To find which of 12 crystals that contain aluminium reaches a net spin moment per atom of 0.20 μB to within 0.03 μB, candidates were calculated in turn using r2SCAN as implemented in VASP. The atomic positions and cell shapes had been optimized beforehand with PBEsol.

Values of the density of states near the Fermi level from earlier calculations are available for all candidates and are given in the table.

```
candidate            DOS within 0.2 eV of the Fermi level (states/eV per atom)
Al3Co (R-3m)                                                             0.360
TiAl3CoW (Amm2)                                                          0.536
CrAlCo2 (Heusler)                                                        0.598
AlCoCu (Fmmm)                                                            0.563
La3Mn3Al2C2 (P-4m2)                                                      0.619
VAlO3 (R32)                                                              0.518
TiAlSb2O6 (Pmm2)                                                         0.125
Al2CoNi3 (P4mm)                                                          0.516
AlCu2Mo (F-43m)                                                          0.492
Al2CoNi (P2/m)                                                           0.487
AlFe3Ni3Sb (Amm2)                                                        0.741
AlCo (P-3m1)                                                             0.570
```

The choice was guided by earlier results for crystals that contain aluminium, in which a higher density of states near the Fermi level usually accompanied a larger net spin moment per atom.

Starting with AlCoCu, the calculation gives a net spin moment per atom of 0.45 μB.

The result lies above the target, and the search moves to a lower density of states near the Fermi level. For AlCu2Mo (0.492 states/eV per atom) the calculation yields 0.49 μB.

With AlCu2Mo, the result moved away from the target despite the rule of thumb, a sign that the density of states near the Fermi level does not account for everything. Since the value exceeds the target, the next candidate is Al3Co, whose density of states near the Fermi level is lower at 0.360 states/eV per atom. Its result is 0.21 μB.

This crystal is therefore the one that was sought, and the search ended there.